Here the task is to pick, out of 10 crystals of space group P3m1, one whose longitudinal speed of sound is 6.81 km/s, within 0.10 km/s. Each candidate is run separately with MACE-MPA-0 in MACE.

The table below lists the mean nearest-neighbour distance of each candidate, as known from earlier calculations.

| candidate | mean nearest-neighbour distance (Å) |
|---|---|
| Si6GeSn2C7 | 1.9795 |
| Ge3Pb2C | 2.3338 |
| TaCrWN3 | 2.1214 |
| HfV2CN2 | 2.1137 |
| NiCuRu2 | 2.5624 |
| Al3CoRh | 2.4786 |
| LaEuO3 | 2.3997 |
| ZnHgSe2 | 2.5498 |
| CaTiTeO2 | 2.2189 |
| AlGa3SbAs3 | 2.5131 |

For crystals of space group P3m1, earlier results suggest that a larger mean nearest-neighbour distance usually comes with a lower longitudinal speed of sound, so the choice follows that trend. The first candidate is Ge3Pb2C, and its longitudinal speed of sound comes out as 2.81 km/s. The value falls short, so the choice falls on Si6GeSn2C7, which has a smaller mean nearest-neighbour distance of 1.9795 Å. It gives 6.86 km/s. With that, the search is over, since this crystal meets the target within tolerance.